The aim was to identify the thickness of a film with (110) faces at which AlCuS2 (I-42d) has a mean nearest-neighbour distance of 2.209 Å, within 0.001 Å. To this end, PET-MAD-S 1.6 calculations were carried out with UPET 0.3.1. No runs are possible at settings other than 3.8, 5.7, 7.5 and 9.4 Å.

The first calculation, performed at 3.8 Å, yielded 2.206 Å. The first run was performed at an end of the range of settings and fell short of the target. The remaining candidates therefore lay on one side only, and the calculation was repeated with 5.7 Å, giving 2.209 Å. The target of 2.209 Å is thus met within the tolerance, and the search was concluded after two runs.